### Setting volume per atom so that Sn (diamond) has the wanted pressure

Target: a pressure of 5.1 GPa for Sn (diamond), with a tolerance of 0.2 GPa. The setting to vary is the volume per atom, and the calculations use r2SCAN+D3(BJ) in the unnamed plane-wave code. We can only run the calculations at 31.775, 33.127, 33.803 and 34.479 Å³.

The first run, at 34.479 Å³, gives 0.6 GPa.

The value so far is too low. Since a smaller volume means a higher pressure, we move to 33.127 Å³, which gives 2.6 GPa.

From the last two runs, a linear estimate points to 31.44 Å³. Rounding to the nearest available setting, we run at 31.775 Å³ and obtain 5.2 GPa.

This meets the target of 5.1 GPa within the tolerance. The search is complete.

The table below lists all runs described above, in the order in which they were made.

| volume per atom (Å³) | pressure (GPa) |
|---|---|
| 34.479 | 0.6 |
| 33.127 | 2.6 |
| 31.775 | 5.2 |